Among 10 crystals that contain tellurium, we want one whose Fermi velocity is 1.911 ×10⁵ m/s, within 0.100 ×10⁵ m/s. The Fermi velocity comes from PBEsol calculations in GPAW, one crystal at a time. Here is the mean nearest-neighbour distance for each candidate, taken from earlier calculations.

| candidate | structure | mean nearest-neighbour distance (Å) |
|---|---|---|
| TaTeF2 | P4/mmm | 2.19 |
| GaAuTe2 | P-3m1 | 2.88 |
| MgNiTe2 | P-4m2 | 2.54 |
| Co2TeO | P3m1 | 2.01 |
| CrCdTeS | P3m1 | 2.63 |
| CrFeTeSe | P3m1 | 2.52 |
| CrFeTe2 | P-3m1 | 2.62 |
| GaAgTeSe | P3m1 | 2.75 |
| NiTe2 | CdI2 type | 2.56 |
| GaSnTe2 | P4/mmm | 3.02 |

Earlier results for crystals that contain tellurium show a pattern. Those with a larger mean nearest-neighbour distance mostly have a higher Fermi velocity. This guides our choice.

The search begins with GaAuTe2, which gives 7.576 ×10⁵ m/s.

Too high. We move to a smaller mean nearest-neighbour distance and choose Co2TeO, whose mean nearest-neighbour distance is 2.01 Å. The result is 1.900 ×10⁵ m/s.

The search ends here, after two runs. This is the crystal we looked for.